## Choice of the pressure for a wanted band gap in CO2 (rutile)

For CO2 (rutile), a band gap of 11.64 eV is wanted, within 0.04 eV. The pressure that gives it is found from DSH calculations in VASP 6.6.1. Relaxation of the structures was done beforehand, with HSE06+D3. The runs are limited to 0, 2, 4 and 8 GPa.

The first run is made at 0 GPa. It gives 12.00 eV. Too high a value was returned by the first run. That run had been made at an extreme setting. For this reason the remaining candidates all lie on one side, and 2 GPa is taken next. The result is 11.63 eV. The result is close enough to 11.64 eV, and the search is complete. For exactly 11.64 eV, about 1.95 GPa would be needed. This is found by interpolation between the runs.